The goal is a crystal with an effective hole mass of 0.77 mₑ, within 0.04 mₑ. The candidates are 16 crystals that contain scandium. We compute them one after another with PBE in GPAW 26.7.0. The crystal structures were relaxed beforehand with PBEsol. Known values of the band gap, from earlier calculations, are listed for each candidate in the table.

| candidate | band gap (eV) |
|---|---|
| ScAl2InSb4 (Pmm2) | 0.72 |
| Sc2AlGa3N6 (P3m1) | 1.40 |
| YScH6O6 (P-6) | 4.27 |
| ScAlIn2As4 (P3m1) | 0.59 |
| Sc2Al3GaN6 (C2/m) | 1.72 |
| Sc3Ga2InN6 (P2/m) | 1.21 |
| Sc5GaN6 (P-6m2) | 1.01 |
| ScAl3Ga2N6 (Cm) | 3.15 |
| Sc5AlN6 (P-6m2) | 0.79 |
| CaLuScTe2Se2 (P2/m) | 0.52 |
| ScInN2 (R3m) | 1.32 |
| Sc2AlBiO6 (Cm) | 1.82 |
| ScNbO4 (P-4m2) | 1.88 |
| ScGaB2N4 (P-42m) | 2.32 |
| ScGaCu2Se4 (I-4) | 1.03 |
| LuScO3 (P-3m1) | 3.62 |

Earlier results for crystals that contain scandium show that a larger band gap mostly goes with a larger effective hole mass. This trend guides the choice of candidates.

We compute YScH6O6 first and obtain 1.07 mₑ. This exceeds the target. The next candidate has a smaller band gap. We choose LuScO3, with 3.62 eV, which yields 0.88 mₑ. Fitting a straight line to the last two results gives a band gap of about 3.24 eV. Of the candidates left, ScAl3Ga2N6 lies closest with 3.15 eV. The calculation returns 3.04 mₑ. Against the rule of thumb, ScAl3Ga2N6 increases the distance to the target. The band gap is thus not all that counts. Since the value is above the target, we try ScAlIn2As4, with a smaller band gap of 0.59 eV. This gives 0.21 mₑ. By a linear estimate, the target corresponds to a band gap of about 1.10 eV. ScGaCu2Se4, at 1.03 eV, is the nearest remaining choice. It yields 0.76 mₑ. The target, 0.77 mₑ, is thus met by this crystal. In total the search took five runs.